# The volume per atom of Cu2O (Pn-3m) as a function of pressure

This brief looks for the pressure at which Cu2O (Pn-3m) has a volume per atom of 13.24 Å³, to within 0.06 Å³. The calculations use revPBE and are run with VASP. For reference, the available settings are 0, 2.5, 5 and 7.5 GPa, and no others.

The first run, at 5 GPa, gives 13.11 Å³.

A value that is too low calls for a change of setting, and pressure lowers the volume per atom. The next choice is 2.5 GPa, with a result of 13.39 Å³.

No setting meets the target of 13.24 Å³. The neighbouring settings 2.5 GPa and 5 GPa give results on either side of it, and both fall outside the tolerance. Of these, 5 GPa comes closest at 13.11 Å³. Interpolating linearly, the target would be reached at about 3.8 GPa.